# Reaching a chosen volume per atom in GaSb (zinc blende) by adjusting biaxial strain in the (001) plane

Calculations with PBEsol in VASP are used to determine the biaxial strain in the (001) plane at which the volume per atom of GaSb (zinc blende) comes to 29.156 Å³, within a tolerance of 0.060 Å³. In answering it, we can draw only on calculations at -2, -1, 0, +1 and +2 %, the settings at which runs are possible.

The first run, at 0 %, gives 28.540 Å³.
The result up to this point is too low. It is known that stretching a crystal usually gives it more volume, so the setting has to be shifted accordingly, and with +2 % the calculation gives 29.143 Å³.
This meets the target of 29.156 Å³ within the tolerance, and so the search is finished.